Using SevenNet with SevenNet-0, 8 crystals of space group Cm are screened one at a time for a longitudinal speed of sound of 5.1 km/s, within 0.1 km/s.

Earlier calculations give the mean nearest-neighbour distance for every candidate, as listed below.

\begin{tabular}{lr}
\hline
candidate & mean nearest-neighbour distance (Å) \\
\hline
BaSrIn2O5 & 2.22 \\
Y2SiGeO7 & 1.80 \\
Al3GaS6 & 2.31 \\
Zn5HgTe6 & 2.69 \\
MgZn2CdTe4 & 2.72 \\
Al4BP5 & 2.23 \\
ScAlGaInSe6 & 2.54 \\
TaVCdO6 & 1.87 \\
\hline
\end{tabular}

Among crystals of space group Cm, a larger mean nearest-neighbour distance has mostly gone with a lower longitudinal speed of sound in earlier results, and the search uses this as a guide.

Starting with ScAlGaInSe6 gives a longitudinal speed of sound of 3.2 km/s. With the result too low, the search moves to BaSrIn2O5, whose mean nearest-neighbour distance is 2.22 Å, a smaller value. It yields 5.1 km/s. That matches the target of 5.1 km/s, and the search ends after two runs.